# Crystals that contain gallium screened for a prescribed band gap

This section describes a search among 13 crystals that contain gallium for a band gap of 5.2 eV, with a tolerance of 0.1 eV. Calculations are performed with SCAN0 in VASP, one candidate at a time. Relaxed structures from r2SCAN served as input for the calculations reported here. For all candidates, the mean atomic mass is available in advance, as listed below.

| candidate | mean atomic mass (u) |
|---|---|
| AlGaIn2P4 (P-4m2) | 56.28 |
| GaInAu2S4 (I-4) | 88.34 |
| K2GaInS4 (I-4) | 48.87 |
| GaInAg2S4 (I-4) | 66.07 |
| Al2GaAs3 (P3m1) | 58.08 |
| Na2GaInS4 (I-4) | 44.85 |
| Li2GaInS4 (I-4) | 40.83 |
| AlGaIn2As4 (P-4m2) | 78.25 |
| AlGaIn2Sb4 (P-4m2) | 101.67 |
| GaAlN2 (Cm) | 31.18 |
| GaN (wurtzite) | 41.87 |
| GaAlAs2 (P3m1) | 61.64 |
| Al3GaSb4 (R3m) | 79.71 |

The choice of candidates is guided by earlier results for crystals that contain gallium, in which a higher mean atomic mass mostly goes with a smaller band gap.

The calculation of GaInAg2S4 is carried out first and gives 2.7 eV. This result is below the target, so a crystal with a lower mean atomic mass is taken next: GaAlN2, whose mean atomic mass is 31.18 u. It gives 5.2 eV. This crystal is therefore accepted as the one looked for, and the search is concluded.